Goal: pick, from 15 crystals that contain aluminium, a crystal with an effective electron mass of 0.15 mₑ within 0.02 mₑ. The effective electron mass comes from LDA runs in SIESTA, one candidate at a time. The crystal structures come from an earlier relaxation with PBE.

The following table gives the minimum direct gap of the candidates, taken from earlier calculations.

```
candidate,structure,minimum direct gap (eV)
Al2CdSe4,spinel,1.20
AlGaInN3,P3m1,0.84
Al2GaN3,P3m1,3.12
AlGaIn2O6,Cm,1.21
Al3InN4,P3m1,1.47
AlGaO3,Cm,2.91
Mg3Al2N4,C2/c,2.78
YAlIn2N4,Cm,0.93
Na4VAlO6,F222,1.58
AlInS3,R3c,1.34
AlInB2N4,R3m,0.96
Al2AsP,R3m,2.01
MgZnAl4O8,F-43m,4.36
Al3Ga2As5,R3m,0.80
YSc2AlN4,Cm,1.23
```

Earlier results show a trend within crystals that contain aluminium. A larger minimum direct gap mostly comes with a larger effective electron mass, which points to the next candidate. First, Mg3Al2N4 yields 0.27 mₑ. That is too high, so the next candidate has a smaller minimum direct gap: Al2AsP, at 2.01 eV. It gives 0.32 mₑ. The value for Al2AsP goes the wrong way despite its minimum direct gap. The rule of thumb has limits, and the search carries on. To bring the value down, we pick a crystal with a smaller minimum direct gap, Na4VAlO6 at 1.58 eV. It gives 3.18 mₑ. Against expectation, Na4VAlO6 shifts the result away from the target. We conclude that minimum direct gap alone does not control it and continue. To bring the value down, we pick a crystal with a smaller minimum direct gap, Al3Ga2As5 at 0.80 eV. It gives 0.05 mₑ. Fitting a straight line to the last two points gives a minimum direct gap of roughly 0.82 eV. Of the remaining crystals, AlGaInN3 comes closest at 0.84 eV. It yields 0.15 mₑ. This crystal meets the target of 0.15 mₑ, so the search ends after five runs.